The task is to find, among 9 mercury-doped crystals that contain nitrogen, one whose substitution energy is 3.0 eV to within 0.1 eV. Each candidate is calculated in turn with PBE in VASP 6.6.1. Earlier calculations give the change in volume per atom of each candidate, listed in the table below.

```
candidate     crystal structure                      defect  change in volume (%)
Sc2AlGaIn2N6               Pmm2  Hg-doped, cell of 24 atoms                  1.25
Al3GaInN5                   R3m  Hg-doped, cell of 40 atoms                  0.12
GaInN2                     P3m1  Hg-doped, cell of 36 atoms                  0.41
Al2PN                      P3m1  Hg-doped, cell of 36 atoms                  1.82
Na3BN2                   P2_1/c  Hg-doped, cell of 24 atoms                  9.57
Sc3InN4                  I4/mmm  Hg-doped, cell of 32 atoms                  0.70
NaNO3                      R-3c  Hg-doped, cell of 40 atoms                  3.89
Al3GaIn2N6                 P3m1  Hg-doped, cell of 36 atoms                  2.72
AlGa2N3                    P3m1  Hg-doped, cell of 24 atoms                  3.46
```

Earlier calculations on mercury-doped crystals that contain nitrogen show that the substitution energy mostly increases with the change in volume per atom. This rule, which we apply only to mercury-doped crystals that contain nitrogen, guides the choice.

The first candidate is Hg-doped Sc2AlGaIn2N6, and its substitution energy comes out as 3.2 eV.

Too high. We therefore choose Hg-doped Sc3InN4, whose change in volume per atom is smaller (0.70 %), and find 3.0 eV.

With 3.0 eV, Hg-doped Sc3InN4 is close enough to 3.0 eV. The search took two runs.